Among 11 films that contain nitrogen, which one has an ionisation energy of 3.46 eV, within 0.10 eV? Calculations with PBEsol in Quantum ESPRESSO 7.5 check one candidate at a time. The table below gives the band gap for each candidate. The values come from earlier calculations.

| candidate | crystal structure | film | band gap (eV) |
|---|---|---|---|
| AlGa2P2N(11-20) | P3m1 | 5.5 Å | 0.6 |
| ScGaN2(001) | Fd-3m | 10.9 Å | 1.3 |
| GaN(110) | zinc blende | 15.9 Å | 1.6 |
| Al2PN(11-20) | R3m | 5.2 Å | 0.8 |
| Li4HN(001) | I4_1/a | 9.8 Å | 1.0 |
| Li2SnN2(10-11) | P-3m1 | 7.5 Å | 0.9 |
| Sr3GaN3(0001) | P6_3/m | 8.1 Å | 0.7 |
| AlB2N3(11-20) | P3m1 | 5.5 Å | 2.8 |
| AlGa5N6(10-10) | P31m | 14.3 Å | 2.1 |
| Sc2InN3(010) | Immm | 9.1 Å | 1.1 |
| Ga5P4N(100) | Imm2 | 3.7 Å | 2.0 |

For films that contain nitrogen, those with a larger band gap mostly have a higher ionisation energy. This guides the choice.

First candidate: AlB2N3(11-20). Result: 5.32 eV.

Too high. Next is Ga5P4N(100), whose band gap is smaller (2.0 eV). The result is 5.81 eV.

The rule of thumb did not hold for Ga5P4N(100). Its result moved away from the target. The band gap is not all that counts. The search goes on. With the value too high, Sr3GaN3(0001) is chosen next for its smaller band gap of 0.7 eV. Its result is 3.51 eV.

The result meets 3.46 eV. This is the crystal we sought, found after three runs.